Setting the pressure for a target lattice parameter a in FeCo2Ni3 (C2/m)

The task is to find the pressure at which FeCo2Ni3 (C2/m) has a lattice parameter a of 7.8393 Å, within 0.0100 Å. Calculations with PBEsol, run in the unnamed code, provide the answer. The available runs cover 0, 5, 10 and 20 GPa and nothing in between.

We start at 0 GPa and obtain 7.8927 Å. It is known that pressure usually shortens the lattice parameters. With the current value too high, the search moves to 10 GPa and obtains 7.7879 Å. A straight line through the last two runs reaches the target at about 5.1 GPa. The nearest available setting is 5 GPa, which gives 7.8378 Å. With the target reached within the tolerance, no further runs are needed. In total the search took three runs.